The lattice parameter c of HfSnS4 (Cmmm) was to be brought to 3.730 Å, within 0.001 Å, by choice of the pressure. The runs used PET-MAD-S 1.6 in UPET. Only the settings 0, 0.5, 1 and 1.5 GPa were available for the runs.

At 0 GPa, the first run gave 3.738 Å. The next setting, 0.5 GPa, was chosen on the side indicated by the fact that pressure usually shortens the lattice parameters, as the value so far was too high. It gave 3.734 Å.

A linear estimate from the last two runs put the target at about 1.00 GPa. The run was made at 1 GPa, the nearest available, and gave 3.730 Å. The search closed at 1 GPa, where the value of 3.730 Å met the target of 3.730 Å.